The aim was to find, among 10 crystals that contain tungsten, a crystal with a phonon-limited resistivity at 300 K of 32.49 μΩ cm within 0.80 μΩ cm. Calculations used r2SCAN in the unnamed plane-wave code, one candidate after another. Earlier calculations give the Fermi velocity of every candidate. These values are listed below.

| candidate | structure | mean Fermi velocity (×10⁵ m/s) |
|---|---|---|
| Ti2AlW | P4/mmm | 4.187 |
| NbW | CsCl type | 7.951 |
| PtIrWMo | Pmmm | 5.204 |
| WMo3 | P4/mmm | 4.942 |
| TaW2Mo | Heusler | 8.085 |
| Ta3W | Fm-3m | 6.442 |
| Ta2CuW | P4/mmm | 3.126 |
| VW2 | I4/mmm | 6.897 |
| RhIrWMo | Pmmm | 7.385 |
| WMo2 | I4/mmm | 7.518 |

The choice of candidates followed a trend from earlier results for crystals that contain tungsten. In these, the phonon-limited resistivity at 300 K mostly falls as the Fermi velocity rises.

The first calculation, for PtIrWMo, gives 14.09 μΩ cm.

The result falls short of the target. Ti2AlW, with its lower Fermi velocity of 4.187 ×10⁵ m/s, gives 25.16 μΩ cm.

The linear estimate for the Fermi velocity is 3.514 ×10⁵ m/s. Among those left, Ta2CuW is closest, at 3.126 ×10⁵ m/s. Its value is 32.60 μΩ cm.

This is the crystal that was sought.